## Progress on finding a wanted extinction coefficient at 589 nm among crystals that contain copper

Our aim is a crystal with an extinction coefficient at 589 nm of 1.00, within 0.04, among 12 crystals that contain copper. We calculate candidates one after the other with PBEsol in GPAW 26.7.0. Earlier calculations provide the minimum direct gap of each candidate, listed below.

| candidate | structure | minimum direct gap (eV) |
|---|---|---|
| CdCu2SiSe4 | I-42m | 0.335 |
| GaCuSe2 | I-42d | 0.147 |
| ZrZnCu2Se4 | I-42m | 0.776 |
| MgCuAgSiSe4 | I-4 | 0.650 |
| CdCu2SiTe4 | I-42m | 0.390 |
| AlCuS2 | Pmn2_1 | 0.433 |
| ScCuS2 | I-42d | 1.335 |
| CdCu2SiTe4 | Ama2 | 0.201 |
| AlCuSe2 | P6_3/mmc | 1.128 |
| CuBSe2 | I-42d | 1.356 |
| ZnCuAgSiSe4 | I-4 | 0.252 |
| YCuS2 | P-4m2 | 1.611 |

The choice follows a trend from earlier results for crystals that contain copper: where the minimum direct gap is larger, the extinction coefficient at 589 nm is mostly lower.

The first candidate is CdCu2SiSe4, and its extinction coefficient at 589 nm comes out at 0.86.

We are below the target and move to a smaller minimum direct gap: CdCu2SiTe4 (Ama2), at 0.201 eV, yields 1.00.

This crystal meets the criterion, and the search closes.